The aim here is a mean nearest-neighbour distance of 1.9024 Å for Ga3AlN4 (Pm), accurate to 0.0030 Å, and the setting to vary is the pressure. All runs use PBEsol in VASP. It is worth stating the constraint explicitly: the only settings available for runs are 0, 5, 10, 15 and 20 GPa.

The first calculation is done at 15 GPa. It gives 1.8757 Å.

The value so far is too low. Since pressure usually brings the atoms closer together, the next setting should lie on the side this indicates, and so we take 10 GPa, which gives 1.8885 Å.

The straight line through the two most recent results crosses the target close to 4.6 GPa. So we run at 5 GPa, the nearest setting, and get 1.9026 Å.

That lies within the tolerance of the target, so the search ends here.